### Biaxial strain in the (10-10) plane as a control on the density of CdSe (wurtzite)

Calculations with PBEsol in Quantum ESPRESSO 7.5 are used to determine the biaxial strain in the (10-10) plane at which CdSe (wurtzite) has a density of 5.698 g/cm³, to within 0.007 g/cm³. No settings other than -1, 0, +1 and +2 % were considered in the runs.

A first calculation at 0 % gives a value of 5.646 g/cm³. The current value is too low, and the physics offers a clear guide here: stretching a crystal usually lowers its density. Following this, the search turns to -1 %, where the value is 5.696 g/cm³. This result, 5.696 g/cm³ at -1 %, is within the tolerance, so -1 % is the answer.